The question for this entry: at which biaxial strain in the (001) plane does the minimum direct gap of ZrHfGe2O8 (I-4) reach 3.967 eV, within 0.020 eV? We answer it with revTPSS calculations in VASP 6.6.1. We did not relax the structures again here. They come from an earlier relaxation with PBE. Calculations can be done at -0.8, 0, +0.8 and +1.6 %, and at no other setting.

A first calculation at +1.6 % yields 3.821 eV.

Because the first run already used an extreme setting and its value was too low, the search can only move in one direction. We tried +0.8 % next, which gives 3.967 eV. This is within the tolerance, and the search is complete after two runs.